Screen of crystals that contain tungsten by formation energy

Using LDA in Quantum ESPRESSO 7.5, the formation energy is calculated candidate by candidate until one of the 11 crystals that contain tungsten comes within 0.100 eV/atom of -2.693 eV/atom. Known values of mean atomic mass for all candidates are listed here.

| candidate | structure | mean atomic mass (u) |
|---|---|---|
| W3Mo | Cmmm | 161.87 |
| TaAlWMo | F-43m | 121.93 |
| VWSi2 | Pmmm | 72.74 |
| TiWN | P31m | 81.90 |
| W3Si4Ge2 | Cm | 89.90 |
| TaWN | R3m | 126.27 |
| WMoN2 | Pmm2 | 76.95 |
| Ti3WO8 | Cm | 37.95 |
| WMoTeS3 | P3m1 | 83.93 |
| CoCuW | P3_112 | 102.11 |
| K2WPbF12 | Cmmm | 43.58 |

Within crystals that contain tungsten, earlier results point to a higher formation energy for those with a higher mean atomic mass, in most cases. This serves as a guide in the search.

The search begins with W3Mo, which gives -0.002 eV/atom. The result exceeds the target. Moving to a lower mean atomic mass, the next candidate is VWSi2 (72.74 u), which gives -0.145 eV/atom. With the result too high, Ti3WO8 follows, having a lower mean atomic mass of 37.95 u. It gives -3.103 eV/atom. The last two results, joined by a straight line, point to a mean atomic mass near 42.77 u. Next is K2WPbF12, whose mean atomic mass of 43.58 u is the closest remaining. The result is -2.712 eV/atom. Here the search is complete. This is the crystal that matches -2.693 eV/atom.